Finding a suitable minimum direct gap among crystals of space group I4/mcm

One by one, 13 crystals of space group I4/mcm are calculated with PBE in VASP, with the goal of finding a minimum direct gap of 1.119 eV within 0.100 eV. The formation energy of every candidate is already known from earlier calculations and is collected below.

| candidate | formation energy (eV/atom) |
|---|---|
| LaLuO3 | -3.467 |
| LaScO3 | -3.488 |
| CaZrO3 | -3.263 |
| SrZrO3 | -3.310 |
| KInTe2 | -0.704 |
| MgTiO3 | -2.729 |
| ScAlO3 | -3.082 |
| YAlO3 | -3.287 |
| LaAlO3 | -3.317 |
| CdPbTe2 | -0.294 |
| SrTiO3 | -3.162 |
| PbTiO3 | -2.302 |
| LiInTe2 | -0.487 |

The choice of candidates is guided by earlier results for crystals of space group I4/mcm, in which a higher formation energy usually came with a smaller minimum direct gap.

A first calculation on LaLuO3 yields 3.025 eV. As the value is too high, the next candidate should have a higher formation energy. For KInTe2, with -0.704 eV/atom, the calculation gives 1.179 eV. This crystal is therefore the one being looked for, and the search stops.